Among 14 crystals that contain indium, we search for one whose maximum zone-centre phonon frequency without LO shift is 617.49 cm⁻¹ within 20.00 cm⁻¹. The candidates are calculated one by one with PET-MAD-S 1.6, using UPET. The candidates and their mean nearest-neighbour distance, as known from earlier calculations, are these:

\begin{tabular}{lrr}
\hline
candidate & structure & mean nearest-neighbour distance (Å) \\
\hline
GaIn4Sb2As3 & R3m & 2.65 \\
In2GeTe4 & R-3m & 2.91 \\
MgAlInTe2S2 & C2 & 2.43 \\
Al5In3P8 & P3m1 & 2.41 \\
AlInAg2Te4 & I-4 & 2.70 \\
Ga2InSbN2 & P3m1 & 2.12 \\
GaInS3 & R32 & 2.48 \\
InB2Sb3 & Imm2 & 2.38 \\
Sc3In2N5 & I4/mmm & 2.25 \\
GaIn4N5 & R-3m & 2.27 \\
InCuSn & I4/mmm & 2.81 \\
KInCuS3 & Imm2 & 2.42 \\
InBi2N3 & P-3m1 & 2.46 \\
ScAl2InN4 & P2/m & 2.11 \\
\hline
\end{tabular}

In crystals that contain indium, as earlier results show, the maximum zone-centre phonon frequency without LO shift mostly decreases as the mean nearest-neighbour distance becomes larger. This served as our guide in the search.

We start with GaIn4Sb2As3, which gives 227.76 cm⁻¹.

The last result falls short, so we go to Ga2InSbN2, where the mean nearest-neighbour distance is smaller (2.12 Å). The calculation gives 643.82 cm⁻¹.

Too high, so we move to a larger mean nearest-neighbour distance. The candidate Sc3In2N5 has 2.25 Å and gives 630.59 cm⁻¹.

That matches the target of 617.49 cm⁻¹, and the search stops after three runs.